This run series determines the pressure at which the volume per atom of MgZnO2 (P3m1) reaches 10.20 Å³, within 0.08 Å³. Each run is a PET-OMAD-S calculation in UPET 0.3.1. Only the settings 0, 4, 8 and 16 GPa are available for runs.

A first calculation is made at 0 GPa. It returns 11.86 Å³.
The current value is too high. It is known that pressure lowers the volume per atom. The search therefore moves to 4 GPa, which gives 11.51 Å³.
The last two results define a straight line. This line meets the target at about 19.0 GPa. The next run uses the nearest setting, 16 GPa, and gives 10.19 Å³.
The result matches the target of 10.20 Å³ within the tolerance. No further runs are needed.